For AlN (rock salt), we look for the biaxial strain in the (111) plane at which the minimum optical phonon frequency equals 478.6 cm⁻¹ to within 4.0 cm⁻¹. Each run uses PBE+D2 in Quantum ESPRESSO. Only the settings -1.6, -0.8, +0.8 and +1.6 % can be computed, and the search is restricted to them.

The search begins at +1.6 %, which gives 420.9 cm⁻¹. Run one was made at the edge of the available settings. Its value was too low, which leaves settings on one side only. Setting +0.8 % comes next and gives 440.8 cm⁻¹.

The straight line through the last two results meets the target at roughly -0.72 %. Running at the nearest setting, -0.8 %, gives 477.6 cm⁻¹. That meets the target of 478.6 cm⁻¹ within the tolerance. The search ends after three runs.